Finding a crystal with a given mean nearest-neighbour distance among crystals that contain titanium

This study searches among 13 crystals that contain titanium for one with a mean nearest-neighbour distance of 2.55 Å, to within 0.03 Å, calculating candidates one by one with rVV10 in the unnamed plane-wave code. The mean atomic mass of each candidate is known beforehand and appears in the table below.

| candidate | structure | mean atomic mass (u) |
|---|---|---|
| Ba2TiSnO6 | P4/mmm | 53.72 |
| TiMo3Te8 | P-6m2 | 113.04 |
| TiS2 | P6_3/mmc | 37.33 |
| TiPtSi2 | Pmn2_1 | 74.78 |
| HfTiTe2Se2 | P3m1 | 106.58 |
| Ti3NbO8 | P2/m | 30.37 |
| TiPdS4 | P2/m | 47.09 |
| TiAl2GaSb4 | P-4m2 | 82.32 |
| TiV3O8 | P2/m | 27.39 |
| TiCrI6 | R3 | 107.66 |
| TiInP2 | P4/mmm | 56.16 |
| TiCoCl6 | R3 | 39.94 |
| HfTiTe6 | Pm | 123.99 |

The search is guided by a trend seen in earlier results for crystals that contain titanium, where a higher mean atomic mass mostly comes with a larger mean nearest-neighbour distance.

Starting with Ti3NbO8, we obtain 1.99 Å.

As the result falls short of the target, we turn to a crystal with a higher mean atomic mass, namely TiAl2GaSb4 (82.32 u), which yields 2.71 Å.

Joining the last two results with a straight line points to a mean atomic mass of about 70.78 u. Among those still untried, TiPtSi2 (74.78 u) is nearest, and its result is 2.57 Å.

That value is close enough to the target of 2.55 Å, so this crystal is the one sought.